The lattice parameter a of YS (rock salt) depends on the pressure. Runs with PBEsol in VASP 6.6.1 are used to find where it comes to 5.4378 Å, within 0.0020 Å. Runs can only be done at 0, 0.5, 1 and 1.5 GPa. Nothing in between is available.

The first run, at 0 GPa, gives 5.4577 Å. The value so far is too high. Since pressure usually shortens the lattice parameters, the next run moves to 0.5 GPa, which gives 5.4492 Å. A straight line through the two latest runs crosses the target at about 1.17 GPa. The run at 1 GPa, nearest to this, gives 5.4407 Å. Not far enough yet, so the search moves on to 1.5 GPa, which gives 5.4324 Å. Neither 1 GPa nor 1.5 GPa, adjacent among the available settings, gives a result within the tolerance, although their results enclose 5.4378 Å. The closer of the two is 1 GPa with 5.4407 Å. A linear estimate places the crossing at about 1.17 GPa.